**Debye temperature of crystals of space group P4/mmm: screening for a target value**

Target: Debye temperature of 410 K, within 10 K, among 13 crystals of space group P4/mmm. Method PET-OMat-S, program UPET 0.3.1, one candidate per run. Earlier calculations give the volume per atom of all candidates. They are collected in the following table.

| candidate | volume per atom (Å³) |
|---|---|
| TaRu6W | 14.583 |
| Ba2TaMnO6 | 14.057 |
| Al4CuIr5 | 13.617 |
| TiAl5AgMo | 15.771 |
| VNiIr2Si4 | 12.700 |
| RhW | 14.945 |
| K3BaSe2Br | 41.542 |
| InPd2Sn | 18.561 |
| V2FeRu | 12.814 |
| Pb4Te3Se | 34.157 |
| Ba2MnHgO4 | 19.614 |
| TiCrN2 | 9.241 |
| HgPbSeS | 25.936 |

Among crystals of space group P4/mmm, earlier results indicate that a larger volume per atom mostly goes with a lower Debye temperature. The choice of candidates was guided by this. First run, InPd2Sn: Debye temperature 172 K. To raise the value, TiCrN2 is calculated (volume per atom 9.241 Å³, smaller): 756 K. By the linear estimate, the volume per atom should be about 14.763 Å³. Nearest among the remaining crystals: TaRu6W, 14.583 Å³, giving 426 K. A straight line through the last two results puts the target at a volume per atom of about 14.842 Å³. Of those left, RhW comes nearest (14.945 Å³) and gives 407 K. With this result the search ends, since this crystal is the one being looked for.